Sought: the pressure at which the volume per atom of CsCaBr3 (cubic perovskite) reaches 35.897 Å³, within 0.300 Å³. This is answered by calculations with PBE in GPAW. The available settings are limited to 0, 1.5, 3 and 6 GPa.

At 0 GPa, the first result is 38.444 Å³. The value so far is too high. Since pressure lowers the volume per atom, 3 GPa was run next. It gave 34.204 Å³. A straight line through the two latest results meets the target at about 1.8 GPa. The setting 1.5 GPa is taken as nearest and gives 36.000 Å³. The target is reached within the tolerance, and the search is stopped.